This search looks for the shear strain ε_xy that gives HgSe (zinc blende) an energy above the undeformed crystal of 2.4 meV/atom. The tolerance is 0.2 meV/atom. Each run uses LDA in the unnamed code. The search is limited to +0.29, +0.57, +0.86, +1.14, +1.43, +1.71 and +2 %. Runs cannot be made at any other setting.

At +0.57 %, the first calculation gives 0.3 meV/atom.

The value so far is too low. It is known that the energy rises as the crystal is deformed further. The next setting is therefore +1.43 %. It gives 1.7 meV/atom.

The target is still ahead in the same direction. The next setting is +1.71 %. It yields 2.4 meV/atom.

That is close enough to 2.4 meV/atom. No further runs are needed.

The runs above are summarized in the table below. They are listed in the sequence in which they were run.

| strain (%) | energy above the undeformed crystal (meV/atom) |
|---|---|
| 0.57 | 0.3 |
| 1.43 | 1.7 |
| 1.71 | 2.4 |